The target is a mean nearest-neighbour distance of 2.5391 Å for AlGaSbAs (P3m1), within 0.0010 Å. We calculate with PBE in CP2K 2026.2 to locate the pressure that gives it. Runs are available at 0, 0.5, 1 and 1.5 GPa and at no other setting.

The search begins at 0 GPa, which gives 2.5531 Å. The value so far is too high. Since pressure usually brings the atoms closer together, the search moves to 1 GPa, which gives 2.5387 Å. This is within the tolerance, so the search ends. An interpolation between the runs places exactly 2.5391 Å at about 0.972 GPa.